Selection by formation energy within a set of crystals of space group P1 that contain sulfur

Among 8 crystals of space group P1 that contain sulfur, the crystal with a formation energy of -0.351 eV/atom, within 0.007 eV/atom, was searched for by calculating candidates individually with r2SCAN+rVV10 in VASP 6.6.1.

The table below gives the volume per atom of every candidate as known from previous calculations.

```
candidate   volume per atom (Å³)
Ge4Sn4SeS7                  23.2
Sn8Se7S                     26.9
Sn4SeS3                     25.4
Re2S4Cl5                    25.8
W3Te4S2                     23.8
Ge4Sn4Se7S                  25.2
Ge2SeS                      22.4
Sn8Se5S3                    26.3
```

For crystals of space group P1 that contain sulfur, previous calculations indicate that those with a larger volume per atom mostly have a lower formation energy, and the next candidate was chosen on this basis.

1. The search started with Sn8Se7S, yielding -0.477 eV/atom.
2. The result lies below the target. The next candidate, Ge4Sn4Se7S, has a smaller volume per atom (25.2 Å³) and gave -0.351 eV/atom.

As the value lies within the tolerance, this is the crystal sought, found after two runs.